# Density of Zr3HfO8 (P-4m2) as a function of biaxial strain in the (001) plane

At which biaxial strain in the (001) plane does the density of Zr3HfO8 (P-4m2) reach 6.962 g/cm³, within 0.010 g/cm³? Calculations with rev-vdW-DF2 in VASP 6.6.1 answer this. The runs are limited to -0.8, 0, +0.8 and +1.6 %.

The search begins with a run at 0 %, which gives 7.147 g/cm³.

The value so far is too high. We know that stretching a crystal usually lowers its density. This points to +1.6 % as the next setting. It gives 6.966 g/cm³.

This falls within the tolerance of the target value, 6.962 g/cm³. The search ends after two runs.